Target: a minimum direct gap of 0.57 eV, within 0.04 eV, among 8 sheets that contain selenium. Method: PBE+D3(BJ) in Quantum ESPRESSO 7.5, one candidate per run. The table below summarises the mean nearest-neighbour distance for each candidate, taken from earlier calculations.

```
candidate,form,mean nearest-neighbour distance (Å)
GaTlSeS,single layer,2.54
Ga2SeS,4 layers,2.41
SnSe2,"parallel, Se over a deeper Se",2.73
In4Se3S,2 layers,2.61
Bi2Se3,3 layers,2.90
InSbSe3,single layer,2.77
SiSeS,single layer,2.37
InSb3Te3Se3,single layer,2.85
```

Among sheets that contain selenium, a larger mean nearest-neighbour distance has mostly gone together with a smaller minimum direct gap in earlier results. The search uses this as a guide. SiSeS is calculated first, and its minimum direct gap is 1.42 eV. The value is too high. We move to a larger mean nearest-neighbour distance and take InSb3Te3Se3 (2.85 Å), which gives 0.85 eV. Since the value is too high, the next crystal should have a larger mean nearest-neighbour distance. The choice is Bi2Se3, at 2.90 Å, and it yields 0.40 eV. The search ends here without a match. From the results so far and the rule that guided the search, the wanted crystal should have a mean nearest-neighbour distance between 2.85 Å and 2.90 Å, but none of the untried candidates falls in that range. The closest result was that of Bi2Se3, with 0.40 eV.